Which of 15 crystals that contain manganese has a longitudinal speed of sound of 7.7 km/s, to within 0.2 km/s? We calculate the longitudinal speed of sound for one candidate at a time, using PET-OMat-S in UPET 0.3.1. The table below gives the mean atomic mass of each candidate, which is known in advance.

```
candidate    structure  mean atomic mass (u)
V2MnCoSb2          R3m                    77
MnFe3Pd2Pt2       P4mm                   103
MnFe         CsCl type                    55
MnAl            P4/mmm                    41
BaMnBiP         I4/mmm                   108
MnCo            P4/mmm                    57
Mn3ZnTe4         P-43m                    93
MnSi2           P4/mmm                    37
MnCu3Se2S2        Cmm2                    58
Mn5Fe4Co6Ni       Fmmm                    57
MnFe6NiPt2        P4mm                    84
MnCuPd2           Pmmm                    83
MnFe2Pd3          P2/m                    81
Mn2CoNi           Pmm2                    57
MnCoNi            I4mm                    58
```

Earlier results for crystals that contain manganese show that mean atomic mass and longitudinal speed of sound mostly move in opposite directions, so that a higher mean atomic mass tends to go with a smaller value of longitudinal speed of sound. We use this to guide the choice among the candidates. For MnFe3Pd2Pt2, our first candidate, the result is 4.5 km/s. This is too low, so we turn to a crystal with a lower mean atomic mass: MnFe, whose mean atomic mass is 55 u. It gives 6.3 km/s. We are below the target and therefore move to a lower mean atomic mass. For MnSi2, at 37 u, we find 7.7 km/s. This is the crystal we were looking for, and it took three runs to find it.